In this example, the question is at which biaxial strain in the (100) plane the volume per atom of Hf3CN2 (P2/m) reaches 11.66 Å³, within 0.02 Å³. To answer it, we run calculations with PET-OMAD-S in UPET 0.3.1. You cannot pick any value you like here. Runs are possible at 0, +1, +2 and +3 %, and at no other settings.

Starting at +3 %, the result is 12.12 Å³. So far the value is too high. Since stretching a crystal usually gives it more volume, the next setting should lie on the side this points to, so we try +1 %. It gives 11.81 Å³. A straight line through the last two runs reaches the target at about 0.0 %. The nearest available setting is 0 %, which gives 11.65 Å³. That is within the tolerance of the target, so the search is finished.